### How the mean nearest-neighbour distance of ZrHfN2 (P4/mmm) depends on biaxial strain in the (001) plane

We want the biaxial strain in the (001) plane at which ZrHfN2 (P4/mmm) has a mean nearest-neighbour distance of 2.273 Å, give or take 0.001 Å. I used PBE in SIESTA to find it. I can only run it at 0, +1, +2 and +3 %.

At 0 %, the first result is 2.289 Å.
My first run sat at the very end of the available settings. Its value came out too high. So the search can only move in one direction. I ran +2 % next. The result is 2.273 Å.
This is close enough to 2.273 Å. The search ends after two runs.